### A wanted isotopically pure lattice thermal conductivity at 300 K among crystals of four elements: work so far

This search covers 9 crystals of four elements. The target is an isotopically pure lattice thermal conductivity at 300 K of 19.4 W/(m K), with a tolerance of 0.7 W/(m K), and I calculate the candidates singly with PBEsol in the unnamed plane-wave code.

I start from earlier calculations, which give the Debye temperature for every candidate:

```json
[
  {"candidate": "ZnGaAgSe3", "structure": "Cm", "elastic Debye temperature (K)": 229.1},
  {"candidate": "B7Sb2As2P3", "structure": "R3m", "elastic Debye temperature (K)": 680.7},
  {"candidate": "In2CuAsTe2", "structure": "I-4m2", "elastic Debye temperature (K)": 210.1},
  {"candidate": "Ga5SbAs3P", "structure": "R3m", "elastic Debye temperature (K)": 317.8},
  {"candidate": "Zn3Hg3Se2S4", "structure": "P3m1", "elastic Debye temperature (K)": 212.6},
  {"candidate": "CdPb3Te2Se2", "structure": "R3m", "elastic Debye temperature (K)": 172.5},
  {"candidate": "AlGaInSb3", "structure": "P3m1", "elastic Debye temperature (K)": 234.6},
  {"candidate": "Al2In2SbP3", "structure": "Amm2", "elastic Debye temperature (K)": 320.0},
  {"candidate": "ZnCd5Te4Se2", "structure": "P3m1", "elastic Debye temperature (K)": 172.3}
]
```

Earlier results for crystals of four elements show that those with a higher Debye temperature mostly have a higher isotopically pure lattice thermal conductivity at 300 K, and I used this to guide my choice.

The first candidate is CdPb3Te2Se2, with an isotopically pure lattice thermal conductivity at 300 K of 0.8 W/(m K).

The value is too low. So the next pick is AlGaInSb3, whose Debye temperature is higher, at 234.6 K. It gives 12.6 W/(m K).

The value is below the target. I therefore chose Ga5SbAs3P, with its higher Debye temperature of 317.8 K, and got 19.3 W/(m K).

This crystal meets the target of 19.4 W/(m K), and I stopped the search here.